Calculations with PBE+D3(BJ) in Quantum ESPRESSO 7.5 were run on 9 crystals of three elements, one at a time, to find one whose mean nearest-neighbour distance reached 2.21 Å within 0.05 Å.

Listed below is the mean atomic mass of each candidate, known in advance.

| candidate | mean atomic mass (u) |
|---|---|
| AlClO (Pmmn) | 26.1 |
| SrHBr (P4/nmm) | 56.2 |
| CdSnO2 (P4/nmm) | 65.8 |
| InAlSb2 (P-4m2) | 96.3 |
| ZnGeN2 (P-6m2) | 41.5 |
| In2AuBi2 (I4mm) | 168.9 |
| SiPbP2 (R3m) | 74.3 |
| AlGa5N6 (P-6m2) | 38.3 |
| Bi3SbTe6 (R3m) | 151.4 |

Earlier results for crystals of three elements showed that those with a higher mean atomic mass mostly had a larger mean nearest-neighbour distance. This guided the choice of candidates. Started with Bi3SbTe6, which gave 3.08 Å. Since the value was too high, the next candidate needed a lower mean atomic mass. CdSnO2, at 65.8 u, was run and gave 2.24 Å. Its result lay within the tolerance, so this was the crystal looked for. The search ended after two runs.